## Biaxial strain in the (001) plane required for a given minimum direct gap in Na2S (antifluorite)

Target: minimum direct gap of Na2S (antifluorite) equal to 3.536 eV, within 0.010 eV. The biaxial strain in the (001) plane needed is found from HSE06@PBE calculations in GPAW 26.7.0. The calculations used structures previously relaxed with PBEsol. Only the settings -2, -1, 0, +1 and +2 % are available for calculation.

The search begins at 0 %, which gives 3.496 eV.

This is too low. The direction is not known from one run, so a second run is made at +2 %. It gives 3.354 eV.

By a straight line through the two latest results, the target lies at about -0.6 %. The run at -1 %, nearest to it, gives 3.538 eV.

The value is within the tolerance, and the search was stopped here, after three runs.